At which biaxial strain in the (0001) plane does the band gap of MnS (R-3m) reach 0.496 eV, within 0.020 eV? I ran PBEsol calculations in VASP to find out. Calculations were possible at 0, +1.2, +2.4 and +3.6 %, and at no other settings.

The first calculation, at 0 %, gives 0.366 eV. First run: an extreme setting, and the value is too low. There is nothing further out in that direction, so the search moves the other way. +2.4 % gives 0.592 eV. A linear estimate gives about +1.4 %. The closest available setting is +1.2 %, with 0.483 eV. Close enough to the target of 0.496 eV. Done after three runs.